Among 13 crystals of space group R-3m, we looked for one with an electronic permittivity of 3.520, within 0.200. The electronic permittivity was calculated with PBEsol in VASP, candidate by candidate. We started from earlier results. The table gives the band gap for each candidate.

```
candidate  band gap (eV)
LaTlS2               1.8
Ba2SO                1.9
BiOF                 2.9
LiInS2               1.6
RbICl2               2.1
SrMgTe2              1.6
Sr2NCl               1.8
Sr2BN2Cl             2.4
NaInS2               1.8
BaCdC2O6             2.7
HfSi5N8              1.8
KInS2                1.9
YGaN2                1.4
```

Earlier results for crystals of space group R-3m showed a pattern. Those with a larger band gap mostly had a lower electronic permittivity. This guided the choice. We started with LiInS2. It gave 6.867. Too high. The next candidate needed a larger band gap. Sr2BN2Cl had 2.4 eV and gave 3.494. That was within the tolerance, so this crystal was the one sought. No more crystals were tried.